### Volume per atom of YHSe (P-6m2) as a function of strain along [11-20] under uniaxial stress

The aim was to find the strain along [11-20] under uniaxial stress for which the volume per atom of YHSe (P-6m2) equals 15.995 Å³ within 0.010 Å³. All runs used PBEsol in Quantum ESPRESSO. Calculations are available only at the following settings: 0, +0.8, +1.6 and +2.4 %.

The search started at +0.8 % with a result of 16.066 Å³. Because stretching a crystal usually gives it more volume, a value that is too high indicates on which side the target lies. The next run was therefore made at 0 % and yielded 15.989 Å³. With the target of 15.995 Å³ reproduced within the tolerance, the search is complete.